Using GFN1-xTB in tblite, the biaxial strain in the (0001) plane was adjusted from run to run to bring the density of Si7Sn (P3m1) to 2.88 g/cm³, within 0.01 g/cm³. The available settings are limited to -1, 0, +1 and +2 %.

A first calculation at 0 % returns 2.84 g/cm³.

The value so far is too low. Since stretching a crystal usually lowers its density, the next run used -1 %, which gave 2.88 g/cm³. This is within the tolerance of the target, so the search ends here.